Search among crystals of space group Cmcm for a target band gap

Of 9 crystals of space group Cmcm, one was sought with a band gap of 3.09 eV, within 0.20 eV. The band gap was calculated candidate by candidate, using mBJ in VASP. Geometry: relaxed with r2SCAN prior to the calculations recorded here.

Listed below is the mean atomic mass of each candidate, known in advance.

```
candidate,mean atomic mass (u)
Ag2Se,98.2
Sc3AlGaN5,30.2
CaSn2O5,44.7
TaSbO5,54.7
CaSO4,22.7
CaZrO3,35.9
ZrAl2O5,28.1
Ag2S,82.6
Ag2Te,114.4
```

Previous results for crystals of space group Cmcm had shown that the band gap was mostly smaller where the mean atomic mass was higher. This was used to pick candidates. The first crystal calculated was Sc3AlGaN5, with a result of 1.36 eV. The last result was below the target. Next was CaSO4, chosen for its lower mean atomic mass of 22.7 u, and it gave 8.35 eV. Linear estimate from the last two results: target at a mean atomic mass of about 28.3 u. Closest remaining candidate was ZrAl2O5 (28.1 u). Result: 5.82 eV. Stopped the search after three runs. The results and the search rule placed the mean atomic mass of the wanted crystal between 28.1 u and 30.2 u. No remaining candidate had a mean atomic mass in that range. The closest was Sc3AlGaN5, with 1.36 eV.